**Films that contain silicon: screening for a given electron affinity**

Among 10 films that contain silicon, I wanted one with an electron affinity of 3.3 eV, to within 0.1 eV. The electron affinity was calculated with LDA in CP2K 2026.2 for one candidate at a time. Before these calculations, the structures had been relaxed with r2SCAN.

The table below gives the band gap of each candidate, taken from earlier calculations.

| candidate | crystal structure | film | band gap (eV) |
|---|---|---|---|
| CdAg2SiS4(100) | I-42m | 11.0 Å | 1.0 |
| SiGe(001) | C2/c | 9.6 Å, H-capped | 0.5 |
| Si2Ge2F(0001) | – | 13 Å, H-capped, F at the surface | 0.5 |
| GeSiC2(100) | P-4m2 | 4.7 Å, H-capped | 2.8 |
| Si4C(11-20) | R3m | 3.5 Å | 0.7 |
| SiC(10-10) | P6_3mc | 8.0 Å, H-capped | 2.8 |
| Si3Sn(100) | P2/m | 11.4 Å, H-capped | 0.6 |
| Si2Ge2Br(0001) | – | 13 Å, H-capped, Br at the surface | 0.4 |
| SiSn(100) | Imm2 | 6.3 Å, H-capped | 1.4 |
| Si2Ge2H(0001) | – | 13 Å, H-capped, H at the surface | 0.7 |

Among films that contain silicon, a larger band gap has mostly gone with a smaller electron affinity in earlier results, so I let that guide which candidate to try.

1. The first candidate is Si2Ge2F(0001), and its electron affinity comes out as 7.0 eV.
2. Since the result is above the target, I picked GeSiC2(100), with a larger band gap of 2.8 eV. Its result is 2.0 eV.
3. Since the result is below the target, I picked SiSn(100), with a smaller band gap of 1.4 eV. Its result is 3.3 eV.

This crystal fits the target within the tolerance, and I stopped the search after three runs.